**Finding the biaxial strain in the (11-20) plane at which BaSr2Ti3O9 (P-3m1) reaches a given density**

To find the biaxial strain in the (11-20) plane that gives BaSr2Ti3O9 (P-3m1) a density of 5.222 g/cm³ within 0.010 g/cm³, I ran SevenNet-0 calculations in SevenNet. The available settings for runs are -1, 0, +1 and +2 %, and no others.

The first run, at 0 %, gives 5.289 g/cm³. The value so far is too high. Since stretching a crystal usually lowers its density, the next run was +2 %, which gave 5.150 g/cm³. The last two runs give a linear estimate of about +1.0 %. The next run is at +1 %, the nearest setting, and gives 5.219 g/cm³. This meets the target of 5.222 g/cm³ within the tolerance, and the search stops after three runs.

Below is each run mentioned so far, in the sequence in which it was carried out.

```
strain (%)	density (g/cm³)
0	5.289
2	5.150
1	5.219
```